The question is at which thickness of a film with (110) faces the density of states near the Fermi level of MoSiGe (I4mm) reaches 0.705 states/eV per atom, within 0.010 states/eV per atom. I answered it with LDA calculations in VASP. The calculations can only be done at 4.6, 6.8, 9.1 and 11.4 Å. Any answer has to come from that set.

First run: 9.1 Å, giving 0.545 states/eV per atom. Too low. With only one point it isn't clear which way to move, so I tried 4.6 Å next and got 0.750 states/eV per atom.

The results at 4.6 Å and 9.1 Å bracket the target. Running at 6.8 Å, between the two, gives 0.705 states/eV per atom. That sits within the tolerance of the target, so no further runs are needed. Total: three runs.

The table below gathers every run from the steps above, in chronological order.

| thickness (Å) | DOS within 0.2 eV of the Fermi level (states/eV per atom) |
|---|---|
| 9.1 | 0.545 |
| 4.6 | 0.750 |
| 6.8 | 0.705 |